### A target maximum zone-centre phonon frequency without LO shift among crystals of four elements

The aim of this search is to find which of 11 crystals of four elements has a maximum zone-centre phonon frequency without LO shift of 462.03 cm⁻¹, within 20.00 cm⁻¹. The maximum zone-centre phonon frequency without LO shift is calculated with PBEsol in VASP 6.6.1 for one candidate at a time.

The following table collects the volume per atom of every candidate, taken from earlier calculations.

```
candidate	volume per atom (Å³)
MgScGaC2 (P-4m2)	14.37
ZnCd2Te2S (I-4m2)	28.81
BePbSeS (R3m)	24.12
Be3Cd3SeS5 (P3m1)	19.66
CsRbGe2Cl6 (Pm)	31.66
CoCuSnBi (P3m1)	18.31
Ta2NbCN2 (P-6m2)	10.85
LiAuPbN2 (P-4m2)	14.81
HfPt2TeSe5 (Cm)	23.24
K2TaNbO6 (Pmm2)	12.74
BaNi2SbAs (I4mm)	20.93
```

Among crystals of four elements, earlier results show that those with a larger volume per atom mostly have a lower maximum zone-centre phonon frequency without LO shift. This trend guided the choice of candidates.

For MgScGaC2, the first candidate, the maximum zone-centre phonon frequency without LO shift is 531.80 cm⁻¹. With the result too high, CoCuSnBi is chosen next for its larger volume per atom of 18.31 Å³. It gives 226.94 cm⁻¹. A linear estimate from the two most recent results places the target near a volume per atom of 15.27 Å³. Among the crystals left, LiAuPbN2, with 14.81 Å³, is closest and yields 462.89 cm⁻¹. With this result the search is complete: this crystal is the one that was looked for, and it took three runs to find it.